# Finding the share of In replaced by Al that gives In2O3 (C2/m) the wanted lattice parameter c

Goal: the share of In replaced by Al that brings the lattice parameter c of In2O3 (C2/m) to 5.98 Å, within 0.05 Å. Each run is a calculation with PBE in VASP. For reference, the settings that can be run are 0, 25, 50, 75 and 100 %. Values in between cannot be computed directly.

First run: at 75 %, the value is 5.86 Å. That is too low. With one run it is not yet clear which way to go, so a second run is made at 25 %. It gives 6.63 Å. With the target between the runs at 25 % and 75 %, the next one is at 50 %, giving 5.98 Å. With this result inside the tolerance, the search is complete after three runs.